Search over strain along [001] under uniaxial stress for a set volume per atom of GaP (zinc blende)

Search for the strain along [001] under uniaxial stress that brings the volume per atom of GaP (zinc blende) to 21.33 Å³, within 0.02 Å³, using PW91 calculations in GPAW 26.7.0. The available settings are 0, +1.2, +2.4 and +3.6 %. No runs are possible between or beyond them.

The first calculation, at 0 %, comes out at 21.23 Å³. As the value is too low and stretching a crystal usually gives it more volume, the search moves to +1.2 %. This gives 21.33 Å³. That meets the target of 21.33 Å³ within tolerance. No further runs needed.